PBEsol calculations in the unnamed code locate the biaxial strain in the (0001) plane that gives PdSb (NiAs type) a density of 9.252 g/cm³, within 0.020 g/cm³. We can run calculations only at 0, +1, +2 and +3 %.

The search begins at 0 %, which gives 9.396 g/cm³. The current result is too high, and stretching a crystal usually lowers its density. The search therefore tries +2 % next and obtains 9.213 g/cm³. Since the results at 0 % and +2 % bracket the target, we try +1 %, which lies in between, and get 9.308 g/cm³. The available settings do not include one that hits the target. Settings +1 % and +2 % are adjacent and their results enclose 9.252 g/cm³, but both miss the tolerance. Setting +2 % gives the closer value, 9.213 g/cm³. A straight line through the two results crosses the target at about +1.6 %.